The question is at which biaxial strain in the (001) plane the mean nearest-neighbour distance of MnCl2 (R-3m) reaches 2.5112 Å, within 0.0020 Å. We answer it with rev-vdW-DF2 calculations in VASP 6.6.1. We can only run the calculation at a fixed set of settings, namely -3, -2, -1 and 0 %.

Our first setting is 0 %, and it gives 2.5220 Å. The value so far is too high. We know that stretching a crystal usually moves its atoms apart, so the next setting should lie on the side that corrects this. That points to -1 %, which gives 2.5141 Å.

That step went the right way, but not far enough, so we go further, to -2 %. It gives 2.5065 Å. Between -2 % and -1 % there is no other setting to try, and the target of 2.5112 Å lies between their results. Neither is within the tolerance. The best we have is -1 %, with 2.5141 Å. A straight-line interpolation suggests the target would sit near -1.4 %.

Putting it all together, this table shows each run in the sequence we did them.

| strain (%) | mean nearest-neighbour distance (Å) |
|---|---|
| 0 | 2.5220 |
| -1 | 2.5141 |
| -2 | 2.5065 |